## GaCuSeO (R3m): density against pressure

Aim: find the pressure at which GaCuSeO (R3m) has a density of 5.774 g/cm³, within 0.020 g/cm³, using MACE-MPA-0 in MACE 0.3.16. The only available settings are 0, 1.5, 3 and 6 GPa.

Starting at 0 GPa gives 5.546 g/cm³. The current result is too low. This points to 3 GPa, because pressure raises the density, and the run at 3 GPa gives 5.786 g/cm³. The result is within tolerance, which ends the search after two runs.